# How the band gap of YTaO4 (P2/c) depends on biaxial strain in the (100) plane

For YTaO4 (P2/c), I searched for the biaxial strain in the (100) plane that gives a band gap of 4.05 eV, within 0.01 eV. The runs used RPBE in GPAW 26.7.0. The crystal structures had been relaxed beforehand with PBEsol, a different method from the one used here. At the moment the only settings I can compute are -3, -1.5, 0, +1.5 and +3 %.

I started at 0 %. That gives 4.08 eV. The value is above the target. With a single run the direction is unclear, so I tried +3 %. That gives 4.10 eV. A linear estimate through the last two runs points to about −4.5 %. −3 % is the nearest setting available, and it gives 4.00 eV. The target is bracketed by −3 % and 0 %. A run at −1.5 %, between the two, gives 4.05 eV. That result meets the target within the tolerance. No further runs are needed.